The aim is to find the biaxial strain in the (10-10) plane at which Ta3V3GaGe (R3) has a strain normal to the plane of -1.015 %, within 0.200 %. Each run is a PBEsol calculation in VASP. Calculations are limited to -1.5, -0.75, +0.75 and +1.5 %.

At -0.75 %, the result is 0.994 %.

Because a crystal that is stretched in a plane usually gets thinner across it, a value that is too high calls for a move toward +0.75 %. That run gives -1.134 %. This matches the target within tolerance. Two runs in total.